The aim was to find the share of P replaced by N at which the Young's modulus of AlP (zinc blende) reached 158.21 GPa within 6.00 GPa. This was determined from PBEsol calculations in Quantum ESPRESSO. The grid of settings comprised 0, 25, 50, 75 and 100 % only.

The initial setting was 100 %, giving 298.36 GPa. A value that was too high came from the first run, which used an extreme setting. The remaining settings all lay on one side, so 50 % was taken next, with a result of 154.48 GPa. This lay close enough to the target of 158.21 GPa, and the search stopped after two runs.